I wanted to find the biaxial strain in its plane at which ZnCl2 (single layer) had an ionisation energy of 7.800 eV, to within 0.009 eV, and ran PBEsol calculations in GPAW to find it. Only the settings -0.75, 0, +0.75 and +1.5 % were available for runs, so I could not check anything in between.

At 0 %, the first result was 7.722 eV. The result fell short of the target, and I did not yet know which way to go, so I ran −0.75 % next to find out. It gave 7.665 eV. A straight line through the last two runs reached the target at about +1.03 %. The nearest available setting was +0.75 %, which gave 7.773 eV. The last step had gone the right way but not far enough, so the next run was at +1.5 %, further on. It gave 7.820 eV. The search ended without a match. 7.800 eV lay between the results for the neighbouring settings +0.75 % and +1.5 %, yet both missed it by more than the tolerance. I reported +1.5 %, which gave 7.820 eV, as the closest. Linear interpolation between the two put the target at roughly +1.18 %.

For reference, these were all the runs, in the order they were done:

| strain (%) | ionisation energy (eV) |
|---|---|
| 0 | 7.722 |
| −0.75 | 7.665 |
| 0.75 | 7.773 |
| 1.5 | 7.820 |